The task is to find which of 14 crystals that contain aluminium has a Young's modulus of 48 GPa, to within 8 GPa. We work through the candidates one by one. The calculations use SevenNet-0+D3(BJ) in SevenNet.

We already have the mean nearest-neighbour distance for each candidate from earlier calculations. Here they are.

```
candidate    structure  mean nearest-neighbour distance (Å)
Ba2TaAlO6        Fm-3m                               2.1558
Al3As2P          I-4m2                               2.4092
ScAl2InO6           R3                               1.9266
Al2Ga3InN6        P31m                               1.9322
YScAl2O6         P-3m1                               1.9247
Al4GaSb2P3         R3m                               2.4225
Al5Sb4As          Imm2                               2.5772
AlInO3              R3                               1.9528
Al3Ga5Se6S2       P3m1                               2.4267
Al2AsP             R3m                               2.3792
SrLi3AlTe4       P-43m                               2.7489
AlN           wurtzite                               1.8876
LaYAlGaO6           R3                               1.9969
AlGaIn2O6           R3                               1.9694
```

I used a trend from earlier results for crystals that contain aluminium. In these, a larger mean nearest-neighbour distance mostly comes with a lower Young's modulus.

1. We start with Ba2TaAlO6. The result is 223 GPa.
2. Since the result is too high, we look for a larger mean nearest-neighbour distance. Al5Sb4As has 2.5772 Å. Its result is 52 GPa.

It meets the target within the tolerance. The search needed two runs to find this crystal.